**A target longitudinal speed of sound among crystals that contain oxygen**

The task is to find which of 11 crystals that contain oxygen has a longitudinal speed of sound of 3.810 km/s, within 0.100 km/s. The longitudinal speed of sound is calculated for one candidate at a time with PBEsol in VASP.

The following table lists the volume per atom for each candidate, taken from earlier calculations.

```
candidate           volume per atom (Å³)
V2O3 (R-3m)                         18.1
Ce2TiO6 (P-3m1)                     11.8
Mg4ZnO5 (Immm)                       9.4
Sr2NbAlO6 (P4/mmm)                  12.0
Zn2Al3InO8 (R-3m)                   10.3
Sr2YFeO6 (Fm-3m)                    12.8
SiGeAs2O (Cc)                       20.4
Li2AlGaO4 (C2/m)                     8.5
Sr2HfPbO6 (P4/mmm)                  14.4
LaYV2O8 (I-4m2)                     14.0
Ba2HfO4 (I4/mmm)                    16.5
```

Earlier results for crystals that contain oxygen show that those with a larger volume per atom mostly have a lower longitudinal speed of sound. The search uses this to choose the next candidate. The search starts with Sr2HfPbO6, which gives 5.822 km/s. To lower the result, the search moves to a larger volume per atom, choosing SiGeAs2O (20.4 Å³). Its result is 3.799 km/s. The value meets the target 3.810 km/s within the tolerance, so this crystal is the result of the search.